Target: a lattice parameter c of 4.9031 Å ± 0.0060 Å for NiPtSi2 (P4mm). The setting varied is share of Si replaced by Ge, and each run is a PET-OMat-S calculation in UPET. The available settings are limited to 0, 25, 50, 75 and 100 %.

Run 1 is at 100 % and gives 5.0270 Å.

The first run used a setting at one end of the available range, and its value was too high. Only settings on one side therefore remain, and the next is 50 %, which gives 5.0165 Å.

That moved towards the target without reaching it. Going further, to 0 %, yields 4.9009 Å.

That lies close enough to 4.9031 Å, and the search stops after three runs.